At which biaxial strain in the (100) plane the in-plane stress of Hf3TiN4 (Cmmm) reaches 10.333 GPa, within 1.000 GPa, is determined below by a series of r2SCAN calculations in VASP 6.6.1. The available runs are restricted to the settings -2, -1, +1 and +2 %.

At +1 %, the first run yields 5.446 GPa. It is known that more stretching needs more tensile stress. With the present value too low, the appropriate next setting is +2 %, and it gives 10.538 GPa. The target of 10.333 GPa is reached at +2 %, where the result is 10.538 GPa, after two runs.